The question here is at which shear strain between [1-100] and [11-20] the mean nearest-neighbour distance of Cs4WTeO6 (P3) reaches 2.197 Å, within 0.001 Å. We answer it with LDA calculations in VASP 6.6.1. The available settings are limited to 0, +2.25, +4.5 and +6.75 %.

Starting at 0 %, the result is 2.208 Å. The value from the first run, made at one end of the range of settings, is too high. The remaining candidates all lie on one side of it. Taking +2.25 % next, we get 2.203 Å.

The last two runs, joined by a straight line, put the target at roughly +4.9 %. At +4.5 %, the closest setting to that, the result is 2.197 Å. The result is close enough to the target, so we are done after three runs.